# Target substitution energy within niobium-doped crystals that contain oxygen

Calculations with PBEsol in the unnamed code, one candidate at a time, look for a substitution energy of 3.3 eV within 0.2 eV among 11 niobium-doped crystals that contain oxygen.

The change in volume per atom of the candidates, from earlier calculations:

```
candidate  crystal structure                                                                defect  change in volume (%)
Zr3GeO8                I-42m                                            Nb-doped, cell of 24 atoms                -1.016
CaV2O6                  C2/m                                            Nb-doped, cell of 27 atoms                 2.458
ZrTiO4                  Pmma                                            Nb-doped, cell of 48 atoms                 0.826
Sr3V2O8                 R-3m                                            Nb-doped, cell of 26 atoms                 2.922
LiLaTi2O6               Pmm2                                            Nb-doped, cell of 40 atoms                 0.821
Ba2ZrHfO6             P4/mmm                                            Nb-doped, cell of 40 atoms                -0.775
Zr3HfO8                I-42m                                            Nb-doped, cell of 48 atoms                -0.360
Na2MoO4               spinel                                            Nb-doped, cell of 56 atoms                 0.572
ScVO4               I4_1/amd                                            Nb-doped, cell of 36 atoms                 1.792
Hf3SiO8                 Immm                                            Nb-doped, cell of 48 atoms                 2.197
ReO3                  P6_322  Nb-doped, +1.5% biaxial strain in the (0001) plane, cell of 24 atoms                 1.436
```

Earlier results for niobium-doped crystals that contain oxygen show that a larger change in volume per atom mostly goes with a lower substitution energy. This guides the choice of candidates.

Candidate 1 is Nb-doped Sr3V2O8, with a substitution energy of 0.2 eV. Since the target is undershot, the next candidate is Nb-doped LiLaTi2O6, whose change in volume per atom is smaller at 0.821 %, and it returns 1.4 eV. Below the target, so a smaller change in volume per atom is tried next. Nb-doped Ba2ZrHfO6, at -0.775 %, gives 2.8 eV. Since the result falls short, the next pick has a smaller change in volume per atom: Nb-doped Zr3GeO8 at -1.016 %, yielding 3.4 eV. This crystal is the one looked for, and the search ends here.